For SiO2 (P3_221), the pressure giving a band gap of 6.177 eV within 0.040 eV is located with PBE calculations in GPAW 26.7.0. Calculations are available only at 0, 5, 10 and 20 GPa.

Starting at 0 GPa, the result is 5.609 eV. With the first run at an end of the range and its value too low, the remaining candidates all lie on one side. 5 GPa comes next and yields 5.923 eV.

A linear estimate from the last two runs puts the target at about 9.0 GPa. The nearest setting available is 10 GPa, which gives 6.160 eV. The result matches the target of 6.177 eV within tolerance, and no further runs are needed.